From a set of 11 crystals that contain scandium, a crystal with a density of 5.00 g/cm³, within 0.20 g/cm³, is to be found by successive PBEsol calculations with VASP 6.6.1. Known values of the mean atomic mass are given for all candidates in the following table.

| candidate | structure | mean atomic mass (u) |
|---|---|---|
| YScIn2N4 | R3m | 52 |
| Sc2HfNbAg4 | Pmm2 | 99 |
| ScAlB2N4 | P-42m | 19 |
| Sc5Al2InN8 | Cmm2 | 32 |
| Sc6AlInN8 | P-42m | 33 |
| LuScB2S6 | R-3 | 43 |
| ScNi2Pt3 | Cmmm | 125 |
| ScTaGa2Ag2 | Pmc2_1 | 97 |
| ScAl2GaN4 | I-4 | 28 |
| ScAlN2 | P-3m1 | 25 |
| Y2Sc5GaN8 | P4/mmm | 37 |

The choice of candidates is guided by earlier results for crystals that contain scandium, in which those with a higher mean atomic mass mostly show a higher density.

1. The first candidate, ScAl2GaN4, yields a density of 4.02 g/cm³.
2. As the result is too low, Y2Sc5GaN8 is calculated next, its mean atomic mass of 37 u being higher. It yields 5.11 g/cm³.

With this value, the target of 5.00 g/cm³ is reached, and this crystal was taken as the answer after two runs.